To establish the biaxial strain in the (0001) plane at which the maximum zone-centre phonon frequency without LO shift of BeTe (wurtzite) equaled 497.4 cm⁻¹ to within 1.0 cm⁻¹, a series of PBE calculations was run in VASP. Only the settings -3.6, -2.4, -1.2 and 0 % were available for the calculations.

The starting point was -1.2 %, with a result of 500.6 cm⁻¹. The first value was too high. To find the direction of change, a run at 0 % was added, yielding 493.8 cm⁻¹. Although the target of 497.4 cm⁻¹ lay between the results for the neighbouring settings -1.2 % and 0 %, neither was within the tolerance, and the search therefore found no suitable setting. The best result was 500.6 cm⁻¹, for -1.2 %. Interpolating linearly between the two gave an estimate of about -0.6 %.